The task is to find the pressure that gives Mg2Si (antifluorite) a Grüneisen parameter of 1.197 within 0.007. Each run is a PBEsol calculation in Quantum ESPRESSO. The set of possible settings is fixed: 0, 2, 4 and 6 GPa.

At 0 GPa, the first calculation gives 1.324.

The opening run was at the limit of the settings and gave too high a value. All other settings are therefore on the same side, and 4 GPa came next. It returned 1.232.

From the last two runs, a linear estimate lands at about 5.5 GPa. At 6 GPa, the closest setting available, the result is 1.194.

That is within the tolerance, so the search stops here.